So here's the problem: of 10 crystals of space group C2, which one has a band gap of 6.8 eV, to within 0.2 eV? We'll compute the band gap one candidate at a time, with r2SCAN in GPAW. One thing to keep in mind: the structures were relaxed beforehand with a different method, PBEsol.

The table gives the mean atomic mass for each candidate, which we have already.

| candidate | mean atomic mass (u) |
|---|---|
| Al2Ga4SbAs4P | 65.4 |
| NbVAg6O8 | 57.4 |
| Si3CO8 | 18.7 |
| Si2GeS6 | 35.7 |
| Ca2SiGeSn2O10 | 36.1 |
| Cd2Ge2BiAs2P | 95.0 |
| SiGe2S6 | 40.6 |
| Li2TaNbO6 | 38.4 |
| Al8Cu3Ir | 49.9 |
| Ga3Au2Pt | 133.0 |

Earlier results for crystals of space group C2 show that those with a higher mean atomic mass mostly have a smaller band gap. That gives us a way to choose the next candidate. For the first run we take NbVAg6O8 and get 1.2 eV. Since that's too low, we look for a lower mean atomic mass. For Si3CO8 the mean atomic mass is 18.7 u, and the result is 6.7 eV. That is within the tolerance, so this crystal is the one we were looking for, found after two runs.